The task is to find, among 9 crystals of three elements, one with a band gap of 3.5 eV within 0.1 eV. Candidates are calculated one by one with optB88-vdW in VASP. The geometries used here had been relaxed with rev-vdW-DF2. The table lists the known mean atomic mass of every candidate.

| candidate | mean atomic mass (u) |
|---|---|
| GeSnSe2 (Pmc2_1) | 87.32 |
| MoTeSe (P-3m1) | 100.84 |
| TaMoSe4 (P-6m2) | 98.80 |
| PdPtS4 (P2/m) | 71.62 |
| Al3B5As8 (Pmm2) | 45.90 |
| Al3B5P8 (Pmm2) | 23.92 |
| Ge3SnBr8 (P-6m2) | 81.32 |
| Sn2SeS (Pmn2_1) | 87.11 |
| Al3B5N8 (Pmm2) | 15.44 |

The search is guided by a trend seen in earlier results for crystals of three elements: where the mean atomic mass is higher, the band gap is mostly smaller.

The search starts with GeSnSe2, which gives 0.7 eV. To raise the result, a crystal with a lower mean atomic mass is taken: Al3B5N8 (15.44 u). Its result is 3.5 eV. Its result meets the target of 3.5 eV within the tolerance, and the search among the crystals ends.